Tuning the uniaxial stress of Sc2AlInN4 (R-3m) by strain along [0001] under uniaxial stress

Which strain along [0001] under uniaxial stress gives Sc2AlInN4 (R-3m) a uniaxial stress of 7.80 GPa, within 0.80 GPa? Runs with PBEsol in VASP settle it. Calculations can be done at -2, -1, +1 and +2 % and at no other setting.

A run at -1 % yields -3.82 GPa.

So far the result is too low. Because more stretching needs more tensile stress, the search moves to +1 %, which gives 3.84 GPa.

A linear estimate from the last two runs puts the target near +2.0 %. The closest setting, +2 %, gives 7.68 GPa.

Close enough to the target. Search finished after three runs.